# Density of Si3GeO8 (C2/m) as a function of share of Si replaced by Hf

The question is at which share of Si replaced by Hf the density of Si3GeO8 (C2/m) comes to 6.541 g/cm³ to within 0.200 g/cm³. It is answered by calculations with PBEsol in VASP. Calculations can be carried out at the following settings only: 0, 33.3, 66.7 and 100 %.

Starting at 100 %, the calculation yields 8.783 g/cm³. The first run used an end setting of the range and its result was too high, so only settings on one side remain. The next is 33.3 %, which gives 6.489 g/cm³. This is within the tolerance, and the search ends.